This section searches 11 crystals that contain germanium for one with an effective hole mass of 1.8 mₑ, within 0.1 mₑ, calculating one candidate at a time with LDA in CP2K 2026.2. Structural relaxation preceded the calculations and was done with rVV10. The table below lists the minimum direct gap of each candidate, taken from earlier calculations.

```
candidate     structure  minimum direct gap (eV)
GeSe               Pnma                     0.86
ScGe2SbTe5         P3m1                     0.44
ScGe2SbSe5         P3m1                     0.65
Ge4Sn4TeSe7          Pm                     0.64
ScGe2SbS5          P3m1                     0.81
GeSnBi4Te8          P-1                     0.39
Ga2Ge2O5          P-3m1                     0.75
GePbO2           P4/nmm                     1.47
Ge6Sn2Te3Se5         Pm                     0.54
GeSn3O4            P4mm                     1.51
GeBi3SbTe7         P3m1                     0.31
```

Among crystals that contain germanium, a larger minimum direct gap has mostly gone with a larger effective hole mass in earlier results, and the search uses this as a guide.

The first candidate is Ge6Sn2Te3Se5, with an effective hole mass of 0.3 mₑ.

Since the result is too low, the next candidate has a larger minimum direct gap. GePbO2, with 1.47 eV, gives 1.8 mₑ.

Since the result falls within the tolerance of the target, this crystal is the answer and the search ends.